The question is at which biaxial strain in the (100) plane the volume per atom of Si5Sn (C2/m) reaches 23.246 Å³, within 0.090 Å³. We answer it with PET-MAD-S 1.6 calculations in UPET 0.3.1. Runs exist for -3, -1.5, 0, +1.5 and +3 %. Those are the only settings we can pick from.

The first run, at 0 %, gives 22.324 Å³. The value so far is too low. We know that stretching a crystal usually gives it more volume, so the next setting should lie on the side that corrects this. That points to +1.5 %, which gives 22.797 Å³. A linear estimate from the last two points puts the target near +2.9 %. So we go to +3 %, the closest available setting, and get 23.307 Å³. This is close enough to the target of 23.246 Å³, and we can stop.